At what biaxial strain in the (0001) plane is the band gap of Hf2Se3S (P-3m1) equal to 0.446 eV, within 0.020 eV? We answer with PBE+D3(BJ) runs in VASP. The search is restricted to -2, 0, +1 and +2 %, since no other settings can be run.

At 0 %, the first run gives 0.247 eV.
The value is below the target, but one point gives no direction. A second run at -2 % gives 0.000 eV.
A straight line through the last two runs reaches the target at about +1.6 %. The nearest available setting is +2 %, which gives 0.521 eV.
Drawing a straight line through the last two points puts the target near +1.4 %. We run the nearest setting, +1 %, and get 0.405 eV.
Result: no setting found. The neighbours +1 % and +2 % bracket 0.446 eV, both outside the tolerance, and +1 % comes closer, at 0.405 eV. Interpolating linearly, 0.446 eV would be reached at about +1.4 %.